Which biaxial strain in the (0001) plane puts the density of Mo2TeSe2S (P3m1) where we want it

At what biaxial strain in the (0001) plane does Mo2TeSe2S (P3m1) reach a density of 6.968 g/cm³, to within 0.008 g/cm³? Calculations with PBE+D3(BJ) in VASP 6.6.1 can settle this. The choice is limited to 0, +0.5, +1 and +1.5 %, so any answer has to be one of those.

A first calculation at 0 % comes out at 7.024 g/cm³. The value so far is too high. Since stretching a crystal usually lowers its density, the next setting to try is +1 %, and that gives 6.911 g/cm³. Drawing a straight line through the last two points puts the target near +0.50 %. The closest setting I can use is +0.5 %, and it gives 6.967 g/cm³. That meets the target within the tolerance, and the search ends here.